# Searching crystals with the rock-salt structure for a wanted elastic constant C44

The target is an elastic constant C44 of 35.2 GPa, within 2.0 GPa, among 8 crystals with the rock-salt structure. Each candidate's elastic constant C44 is calculated in turn with LDA in ABINIT 10.8.3.

Previous calculations provide the volume per atom for all candidates, as follows:

<table>
<tr><th>candidate</th><th>volume per atom (Å³)</th></tr>
<tr><td>LiH</td><td>7.5</td></tr>
<tr><td>BaO</td><td>20.3</td></tr>
<tr><td>NaF</td><td>11.4</td></tr>
<tr><td>BeO</td><td>5.7</td></tr>
<tr><td>PbO</td><td>16.9</td></tr>
<tr><td>LiF</td><td>7.4</td></tr>
<tr><td>KF</td><td>17.2</td></tr>
<tr><td>RbF</td><td>20.4</td></tr>
</table>

Among crystals with the rock-salt structure, a larger volume per atom has mostly gone with a lower elastic constant C44 in earlier results. That guided the choice here.

1. BeO comes first. The calculation gives 328.4 GPa.
2. The result is above the target, so I took RbF, with a larger volume per atom of 20.4 Å³. It gives 10.1 GPa.
3. The last two results give a linear estimate of about 19.2 Å³ for the volume per atom. Among the remaining candidates, BaO is nearest at 20.3 Å³. It gives 35.4 GPa.

This crystal is the one being sought, so the search ends after three runs.